Tuning the change in volume per atom of TiCu (P4/nmm) through the pressure

Which pressure puts the change in volume per atom of TiCu (P4/nmm) at −11.53 %, allowing 0.40 % either way? Runs with PET-MAD-S 1.6 in UPET 0.3.1 provide the answer. The calculations could be run only at 5, 10, 15 and 20 GPa.

We start at 15 GPa. The result is −9.23 %. Too high, then. One point alone does not reveal the direction, so the next run is at 20 GPa. It returns −11.46 %. This result is close enough to the target of −11.53 %. The search is over after two runs.